Picking one of the crystals that contain nitrogen by its shear modulus

We have 10 crystals that contain nitrogen to choose from. We want one with a shear modulus of 85.59 GPa, give or take 4.00 GPa. Each candidate is calculated in turn with PET-OMAD-S in UPET.

From earlier calculations, each candidate has a known volume per atom. The table collects them.

| candidate | structure | volume per atom (Å³) |
|---|---|---|
| La3InN | Pm-3m | 26.467 |
| YAl2GaN4 | C2/m | 10.117 |
| YSc2InN4 | Cmme | 12.321 |
| Nb3C2N | P6_322 | 10.755 |
| Sc6AlGaN8 | C2 | 10.607 |
| Al2GaAs2N | I-4m2 | 17.686 |
| Al3Ga3As2N4 | Cm | 13.911 |
| Ti5Mo2C3N4 | Imm2 | 9.646 |
| Zr2AlWN4 | Cm | 10.917 |
| Y3Sc2Al3N8 | Cm | 11.312 |

Among crystals that contain nitrogen, a larger volume per atom mostly goes with a lower shear modulus, according to earlier results. That helps us pick the next candidate. First up is YSc2InN4, with a shear modulus of 119.18 GPa. This is too high, so we go to a crystal with a larger volume per atom. That is Al2GaAs2N, with 17.686 Å³. Its result is 45.63 GPa. The linear estimate from the last two results is a volume per atom of about 14.771 Å³. Al3Ga3As2N4, at 13.911 Å³, is the nearest one left. Its result is 77.40 GPa. So far the results point to a window. The wanted crystal should have its volume per atom between 12.321 Å³ and 13.911 Å³. That follows from the data and from the rule we searched by. But no untried candidate sits in that window, so the search closes empty. Closest so far: Al3Ga3As2N4, with 77.40 GPa.